### Minimum direct gap among crystals that contain lead

Which of 10 crystals that contain lead has a minimum direct gap of 0.837 eV, within a tolerance of 0.200 eV? To answer this, the minimum direct gap is computed for each candidate in turn with HSE06 in VASP 6.6.1. Structural relaxation preceded these calculations and was performed with PBEsol.

The candidates and their known values of the mean atomic mass are presented in the following table.

\begin{tabular}{lrr}
\hline
candidate & structure & mean atomic mass (u) \\
\hline
Ba2SnPbO6 & I4/m & 69.7 \\
PbIF & P4/nmm & 117.7 \\
ScPb2SbO6 & P4/mmm & 67.7 \\
Si5Ge6Pb & C2 & 65.3 \\
Sc2ZrPbO6 & R32 & 48.4 \\
TiPbSO2 & Pmm2 & 63.8 \\
BaZr2PbO6 & Amm2 & 62.3 \\
CaHfSnPbO6 & F-43m & 64.0 \\
CdPb3Se3S & R3m & 125.4 \\
Pb3Te2Se & I4/mmm & 159.3 \\
\hline
\end{tabular}

Prior results for crystals that contain lead suggest that the minimum direct gap is mostly smaller where the mean atomic mass is higher, and the search makes use of this relation.

For Si5Ge6Pb, the first candidate, the minimum direct gap is found to be 1.065 eV. As the result is too high, Ba2SnPbO6 is chosen next, its mean atomic mass of 69.7 u being higher. It produces 1.514 eV. For Ba2SnPbO6, the result moved away from the target in spite of the rule of thumb. Evidently the mean atomic mass is not all that matters, and further candidates are considered. Since the value exceeds the target, the search turns to a crystal with a higher mean atomic mass, namely PbIF (117.7 u). The result is 2.765 eV. The calculation for PbIF departs from the target rather than approaching it. This indicates that other factors besides the mean atomic mass play a part. The search goes on. Since the value exceeds the target, the search turns to a crystal with a higher mean atomic mass, namely Pb3Te2Se (159.3 u). The result is 0.735 eV. This crystal thus satisfies the condition of the search, which ends here.